Target: a density of 6.7 g/cm³, with a tolerance of 0.2 g/cm³, from a pool of 9 crystals of space group R-3m. We calculate candidates one by one with PBE in the unnamed code. Here is the mean atomic mass of every candidate, which we know beforehand.

```
candidate  mean atomic mass (u)
Ag2BrCl                      83
Nb2Br                        89
Al2Ga3Sb3                    79
Tl3H2                       123
Mg                           24
Fe2Co3                       58
W3Sn2P                      137
Au2S3                        98
SnCl                         77
```

The choice follows a trend seen for crystals of space group R-3m. Earlier results show that a higher mean atomic mass mostly comes with a higher density.

We start with Al2Ga3Sb3: 4.7 g/cm³. Too low, which points to a higher mean atomic mass. Au2S3, at 98 u, gives 7.5 g/cm³. A straight line through the last two results puts the target at a mean atomic mass of about 93 u. The nearest remaining candidate is Nb2Br, at 89 u, and it gives 7.3 g/cm³. Too high. We move to a lower mean atomic mass and take Ag2BrCl, with 83 u, which gives 5.9 g/cm³. After four runs, the picture is this: the rule points to a mean atomic mass somewhere from 83 u to 89 u, and we have no untried candidate inside that range. The nearest result came from Nb2Br, with 7.3 g/cm³.